We want to find the biaxial strain in the (001) plane at which Al3CuP2Se2 (P-4m2) has a minimum direct gap of 1.48 eV, give or take 0.01 eV. To get there, we run TASK in VASP 6.6.1. For the structures, we started from ones relaxed with r2SCAN. The runs are limited to -1, 0, +1 and +2 %, with nothing in between.

Starting at +1 %, we get 1.51 eV. We're over the target. To see which way things go, we try -1 %, and that gives 1.57 eV. A straight line through the last two runs hits the target at about +2.0 %. The nearest setting we can use is +2 %, which gives 1.48 eV. This result meets the target within the tolerance, and with three runs made, we're finished.